This brief looks among 13 crystals of two elements for one with an effective hole mass of 1.12 mₑ, with a tolerance of 0.06 mₑ. Runs use PBEsol in VASP, one candidate at a time. Known band gaps from earlier calculations, one per candidate:

| candidate | structure | band gap (eV) |
|---|---|---|
| HfO2 | fluorite | 3.7 |
| Li2S | antifluorite | 3.2 |
| BeSe | wurtzite | 3.1 |
| Si7Ge | R3m | 0.4 |
| CdTe | P6_3mc | 0.7 |
| Si3Ge11 | R3m | 0.3 |
| TiO2 | rutile | 1.8 |
| Pb3O4 | P4_2/mbc | 1.2 |
| TeO2 | P4_12_12 | 2.8 |
| CsH | CsCl type | 2.5 |
| Si11Ge3 | Imm2 | 0.4 |
| CaS | P6_3/mmc | 2.6 |
| LiO | P-62m | 1.9 |

For crystals of two elements, earlier results show band gap and effective hole mass mostly rising together: a larger band gap usually means a larger effective hole mass. I pick candidates accordingly. Starting with Si7Ge, I obtain 0.20 mₑ. Too low. I pick LiO, with a larger band gap of 1.9 eV, and get 1.44 mₑ. That is too high, so I turn to a crystal with a smaller band gap: TiO2, at 1.8 eV. It gives 2.88 mₑ. The run for TiO2 goes against the tendency. Other factors besides the band gap matter. Next comes CdTe, chosen for its smaller band gap of 0.7 eV because the last result was too high, and it yields 0.15 mₑ. Drawing a straight line through the last two points, I expect the target at a band gap of roughly 1.1 eV. I pick Pb3O4 (1.2 eV) and get 1.09 mₑ. This crystal meets the target, which ends the search after five runs.